# Tuning the mean nearest-neighbour distance of Zn4SeS3 (Cm) by share of Zn replaced by Cd

We ask at which share of Zn replaced by Cd the mean nearest-neighbour distance of Zn4SeS3 (Cm) reaches 2.404 Å, within 0.010 Å. PET-OMAD-S calculations in UPET 0.3.1 answer this. Calculations are available only at 0, 25, 50, 75 and 100 %.

The search begins at 25 %, with a result of 2.363 Å.

The value lies below the target. A second run, at 50 %, gives 2.402 Å and shows the direction.

The result lies within the tolerance. The search ends after two runs.